### Looking for the thickness of a film with (11-20) faces that gives ZnHgO2 (P3m1) the wanted minimum direct gap

We want the minimum direct gap of ZnHgO2 (P3m1) at 1.0 eV, within 0.1 eV, and need the thickness of a film with (11-20) faces that gets us there. Method: PBE+D3, program: SIESTA 5.4.2. Structures come from an earlier relaxation with PBEsol. The available settings are limited to 5, 6.7, 8.3 and 10 Å, and the answer must be sought among these.

Starting point 6.7 Å, result 1.4 eV. That is too high, and one run doesn't show which way to go, so we tried 10 Å next. It gives 0.8 eV. With the target between 6.7 Å and 10 Å, the next run is at 8.3 Å. It gives 1.1 eV. That is within the tolerance, so the search stops here after three runs.